Which of 10 films with (11-20) faces has an electron affinity of 4.25 eV, within 0.04 eV? We calculate the electron affinity for one candidate at a time, with PBEsol in Quantum ESPRESSO 7.5. For each candidate, earlier calculations provide the band gap. We list these values below.

```
candidate          crystal structure    film  band gap (eV)
ZnCd4Te5(11-20)                  R3m   4.5 Å            2.0
AlGa2InSb4(11-20)               P3m1  11.0 Å            0.8
Pb4SeS3(11-20)                  R-3m   8.4 Å            1.2
Mg2Zn2SeS3(11-20)               P3m1   7.9 Å            2.7
TaSiC2(11-20)                    R3m   6.4 Å            0.2
LaOF(11-20)                     R-3m   4.0 Å            3.7
GeSe(11-20)                      R3m  11.7 Å            0.6
LiBiO3(11-20)                   R-3c   8.1 Å            0.2
MgCd2S3(11-20)                  P3m1   4.1 Å            2.5
Ga4C3(11-20)                    R-3m   6.7 Å            0.8
```

Earlier data on films with (11-20) faces show a trend. Those with a larger band gap mostly have a smaller electron affinity. We let this trend guide the search.

1. The search begins with MgCd2S3(11-20), at an electron affinity of 3.72 eV.
2. Too low. ZnCd4Te5(11-20) has a smaller band gap, 2.0 eV. Its result is 3.35 eV.
3. ZnCd4Te5(11-20) breaks the rule of thumb. Its result moves away from the target. The band gap alone does not decide. We continue. We need a higher value, so we move to a smaller band gap. Pb4SeS3(11-20) has 1.2 eV and gives 3.45 eV.
4. The value falls short. We choose GeSe(11-20), whose band gap of 0.6 eV is smaller. The calculation yields 4.25 eV.

So this crystal is the one we want. The search ends.